### Setting the volume per atom of GaInSbAs (Pm) by varying the biaxial strain in the (010) plane

The question is this. At which biaxial strain in the (010) plane does the volume per atom of GaInSbAs (Pm) reach 27.666 Å³, within 0.100 Å³? Calculations with PBEsol in VASP will answer it. Only the settings -4.5, -3, -1.5 and 0 % can be computed. Values between them are not available.

We begin at −1.5 %. The result is 27.888 Å³. The current value is too high. We recall that stretching a crystal usually gives it more volume. This points to −4.5 % as the next setting, and the calculation gives 26.905 Å³. The target is enclosed by the runs at −4.5 % and −1.5 %. We therefore try −3 %, between them, and obtain 27.385 Å³. Neither −3 % nor −1.5 % gives a result within the tolerance, although the target of 27.666 Å³ lies between them. No other setting lies in between. The closest result is 27.888 Å³, from −1.5 %. A straight line between the two points meets the target near −2.2 %.

The table gives every run from the steps above. Rows follow the order of calculation.

```json
[
  {"strain (%)": -1.5, "volume per atom (Å³)": 27.888},
  {"strain (%)": -4.5, "volume per atom (Å³)": 26.905},
  {"strain (%)": -3, "volume per atom (Å³)": 27.385}
]
```